### Finding a crystal with a chosen formation energy among crystals that contain thallium

This search covers 11 crystals that contain thallium. The goal is a formation energy of −2.738 eV/atom, within 0.070 eV/atom. Candidates are calculated one at a time with PBE+U in VASP 6.6.1.

The mean atomic mass is already known for each candidate. The table lists it.

| candidate | structure | mean atomic mass (u) |
|---|---|---|
| Rb2CrTlF6 | Fm-3m | 54 |
| Pr4EuZnTl2 | I4/mcm | 149 |
| LaTlFeO4 | Cmme | 66 |
| VTlFeF6 | Imma | 47 |
| Tl2Fe2O3 | P2_1/c | 81 |
| Cr2Tl2As2O7 | P1 | 60 |
| MgTl2FeF6 | Cmmm | 60 |
| VTlGeO5 | C2/c | 51 |
| SrVTlF6 | P-31c | 51 |
| Cs2TlCoF6 | C2/m | 64 |
| NaTlNi2O3 | P2_12_12_1 | 56 |

Earlier data on crystals that contain thallium help here. In these, the formation energy is mostly higher where the mean atomic mass is higher. This tells us which candidate to try. Cs2TlCoF6 is calculated first. Its formation energy is −2.569 eV/atom. The last result is too high. We therefore try Cr2Tl2As2O7, whose mean atomic mass of 60 u is lower. This gives −1.597 eV/atom. The value for Cr2Tl2As2O7 is further from the target than before. The mean atomic mass alone does not decide the outcome. We keep searching. We are above the target. Next is VTlFeF6, with a lower mean atomic mass of 47 u. Its result is −2.783 eV/atom. The tolerance is met. We have found the crystal we were looking for.